On the strain along [1-100] under uniaxial stress at which CuCl (wurtzite) attains a set uniaxial stress

For CuCl (wurtzite), the strain along [1-100] under uniaxial stress is varied until the uniaxial stress equals 0.29 GPa within 0.03 GPa. All runs use PBE+D3(BJ) in SIESTA. Calculations are possible at -2, -1, +1 and +2 % and at no other setting.

The first run is made at −1 %. Result: −0.14 GPa. So far the result is too low. It is known that more stretching needs more tensile stress. The next setting was therefore +2 %, which gave 0.31 GPa. The target is reached within the tolerance, and the search is stopped. By interpolation, the exact target of 0.29 GPa corresponds to about +1.87 %.